## Picking a crystal from crystals that contain zinc by its minimum direct gap

Which of 14 crystals that contain zinc has a minimum direct gap of 1.39 eV, within 0.30 eV? To find out, the minimum direct gap is calculated with TASK in VASP 6.6.1, one candidate at a time. All values refer to crystal structures that were relaxed beforehand with r2SCAN.

The mean atomic mass of all candidates is already available and is shown below.

```
candidate                 mean atomic mass (u)
Zn3HgS4 (P3m1)                           65.62
TiZnF6 (R-3)                             28.40
Zn5Te4Se (Cm)                            91.63
Zn2TeSe (I-42d)                          84.33
Ta2ZnO6 (P4_2/mnm)                       58.14
Mg3Zn3Se2S4 (P3m1)                       46.27
InGaZnO4 (R3m)                           44.85
Cu2ZnSnS4 (I-4)                          54.93
KZnF3 (cubic perovskite)                 32.29
ZnSiSbAs (I2_12_12_1)                    72.54
ZrZnF6 (R-3)                             33.82
HfZnF6 (R-3)                             44.73
ZnO (wurtzite)                           40.69
TiZnN2 (P3m1)                            35.32
```

For crystals that contain zinc, previous calculations show that those with a higher mean atomic mass usually have a smaller minimum direct gap, and the search makes use of this trend. The calculation begins with ZnO and returns 2.11 eV. Being too high, the result points towards a higher mean atomic mass, so Mg3Zn3Se2S4 is tried next. Its mean atomic mass is 46.27 u, and it yields 3.41 eV. Contrary to the rule of thumb, Mg3Zn3Se2S4 lands further from the target, a reminder that the mean atomic mass does not tell the whole story. The search continues from here. Since the value is above the target, the search moves to a crystal with a higher mean atomic mass, namely Zn3HgS4 (65.62 u), which gives 2.05 eV. On a linear estimate from the last two results, the target lies at a mean atomic mass near 75.01 u. ZnSiSbAs, with 72.54 u, is the closest of the remaining crystals and gives 1.19 eV. That is within the tolerance, so this crystal is the one the search was looking for, found after four runs.